We search for the strain along [111] under uniaxial stress that sets the mean nearest-neighbour distance of TiCo4Mo (F-43m) to 2.483 Å within 0.001 Å. Each run uses MACE-MPA-0 in MACE. Calculations are available only at 0, +0.5, +1 and +1.5 %.

We begin with +1.5 %, which gives 2.473 Å.
The opening run, at an extreme setting, returns too low a value. This leaves settings on one side only. With +1 %, the result is 2.477 Å.
The previous step helped but did not reach the target. We extend to 0 %, which gives 2.486 Å.
Fitting a straight line to the last two points gives roughly +0.33 %. The nearest setting we can use is +0.5 %. It returns 2.483 Å.
The target, 2.483 Å, is thus met within the tolerance. In total the search took four runs.

The table below gives every run in chronological order.

| strain (%) | mean nearest-neighbour distance (Å) |
|---|---|
| 1.5 | 2.473 |
| 1 | 2.477 |
| 0 | 2.486 |
| 0.5 | 2.483 |